**Finding the pressure that gives H2C9S2I2N2 (P-1) the wanted volume per atom**

The question for this entry: at which pressure does the volume per atom of H2C9S2I2N2 (P-1) reach 13.156 Å³, within 0.200 Å³? We answer it with r2SCAN+rVV10 calculations in the unnamed code. The setup allows runs at 0, 2, 4 and 6 GPa and at nothing in between.

Starting point: 0 GPa, which gives 15.734 Å³. The current result is too high. It helps to recall that pressure lowers the volume per atom. Following that, we moved to 4 GPa, with a result of 13.222 Å³. That is within the tolerance, so the search ends here.